The question is which thickness of a film with (110) faces brings the electron affinity of BaTe (rock salt) to 1.9 eV, within 0.1 eV. It is answered with HSEsol in VASP. Before these calculations, all structures had been relaxed with PBEsol. The data set covers 4.9, 9.8, 14.7 and 19.7 Å and no other settings.

First run: at 19.7 Å, 2.6 eV. The first run used a setting at one end of the range. Its result was too high. Only settings on one side are left. The next run uses 14.7 Å and gives 2.5 eV. Moving further in the same direction, we run at 9.8 Å. This gives 2.4 eV. Still short of the target. We continue in the same direction to 4.9 Å, which gives 1.9 eV. This is close enough to 1.9 eV. The search is complete.